The task is to find, among 10 crystals of three elements, one with a minimum direct gap of 4.138 eV, within 0.100 eV. Candidates are calculated one by one with PBE+D3 in CP2K 2026.2. The geometries used here were relaxed with r2SCAN first.

The following table gives the mean atomic mass, known in advance, for all candidates:

| candidate | structure | mean atomic mass (u) |
|---|---|---|
| SrZn2N2 | P-3m1 | 49 |
| SrHBr | P4/nmm | 56 |
| Al2InSb3 | P3m1 | 89 |
| MgZnO2 | R-3m | 30 |
| Li2SO4 | P2_1/c | 16 |
| K2CO3 | C2/c | 23 |
| Ga2CdSe4 | I-4 | 81 |
| NaNO3 | R3m | 17 |
| Cd3SeS2 | R3 | 80 |
| AgNO3 | R3m | 34 |

Earlier results for crystals of three elements show that a higher mean atomic mass mostly goes with a smaller minimum direct gap. This guides the choice among these candidates. Al2InSb3 is calculated first and gives 0.679 eV. Too low. Next comes MgZnO2, whose mean atomic mass is lower at 30 u. Its result is 2.263 eV. Below target. We move to a lower mean atomic mass and calculate Li2SO4, at 16 u. This gives 6.326 eV. A straight line through the last two results puts the target at a mean atomic mass of about 24 u. Of the remaining candidates, K2CO3 comes nearest, at 23 u. It gives 4.101 eV. This is within the tolerance. The search is complete.